It is asked at which biaxial strain in the (111) plane the minimum direct gap of NaBr (rock salt) reaches 6.367 eV, within 0.006 eV. The question is answered by calculations with G0W0@PBE in ABINIT 10.8.3. Prior to these calculations, the structures had been relaxed with PBE. The settings open to calculation are restricted to -1.5, -0.75, 0, +0.75 and +1.5 %.

At 0 %, the first run yields 6.489 eV.
The result lies above the target, and one run does not indicate the direction of change. A second run is therefore made at +0.75 %, giving 6.426 eV.
A straight line through the last two runs reaches the target at about +1.45 %. The nearest available setting is +1.5 %, which gives 6.369 eV.
This value lies within the tolerance of the target, so the search is concluded after three runs.